### Searching crystals that contain nickel for a target density

The aim is to find, among 13 crystals that contain nickel, one with a density of 10.714 g/cm³, within a tolerance of 0.300 g/cm³. The calculations use LDA in VASP 6.6.1 and are done one candidate at a time. The table below gives the mean atomic mass of every candidate, which is known beforehand.

| candidate | structure | mean atomic mass (u) |
|---|---|---|
| MnFe2NiB4 | Pm | 33.57 |
| NiRu2 | P-3m1 | 86.94 |
| NiAu | P6/mmm | 127.83 |
| TiNi2Sb | Heusler | 71.75 |
| CoNiB2 | P4/mmm | 34.81 |
| NiAg2Sn | F-43m | 98.29 |
| Al3NiIrRu | P4mm | 72.15 |
| Zr2Ni2SiGe | Pmn2_1 | 66.76 |
| VNi2 | Immm | 56.11 |
| Ni4PtGe3 | Pm | 80.97 |
| NiPtMo2 | Pmmm | 111.42 |
| Ni2Cu5Pt3 | P2/m | 102.04 |
| AlGaNi12Si2 | I4/mmm | 53.57 |

In earlier results for crystals that contain nickel, the density was mostly higher when the mean atomic mass was higher. The next candidate is chosen with this in mind. The first candidate is NiPtMo2, whose density comes out at 13.540 g/cm³. Since the result exceeds the target, the next choice is Ni4PtGe3, whose mean atomic mass of 80.97 u is lower. It yields 10.758 g/cm³. That matches the target of 10.714 g/cm³, so this crystal is the one sought.